Which of the 9 crystals of space group I-4m2 reaches an elastic constant C44 of 25 GPa, within 2 GPa? We answer this by calculating candidates one at a time with SevenNet-0 in SevenNet 0.13.0. The table below lists the mean nearest-neighbour distance of each candidate, taken from earlier calculations.

| candidate | mean nearest-neighbour distance (Å) |
|---|---|
| Sc2GeTe4 | 2.91 |
| ZrTi2NbO8 | 1.87 |
| Zr2SiGeO8 | 1.78 |
| HfMoCN | 2.15 |
| ZrVIrSi2 | 2.48 |
| Ti2SiGeO8 | 1.75 |
| HfNiIrSi2 | 2.44 |
| Hf2SiGeO8 | 1.77 |
| AlGa2Sb2As | 2.78 |

For crystals of space group I-4m2, previous results suggest that the mean nearest-neighbour distance and the elastic constant C44 tend to move in opposite directions: a larger mean nearest-neighbour distance mostly means a lower elastic constant C44. The search makes use of this.

The first candidate is Zr2SiGeO8, and its elastic constant C44 comes out as 72 GPa. Too high. We therefore moved to a larger mean nearest-neighbour distance and took ZrVIrSi2, with 2.48 Å. It yields 32 GPa. The result is above the target, which points to a crystal with a larger mean nearest-neighbour distance. Next is AlGa2Sb2As (2.78 Å), giving 3 GPa. After three runs, we stop here without a suitable crystal. To meet the target of 25 GPa, the mean nearest-neighbour distance should lie between 2.48 Å and 2.78 Å, as both our results and the search rule indicate. No remaining candidate has mean nearest-neighbour distance in that interval. The closest we came was ZrVIrSi2, with 32 GPa.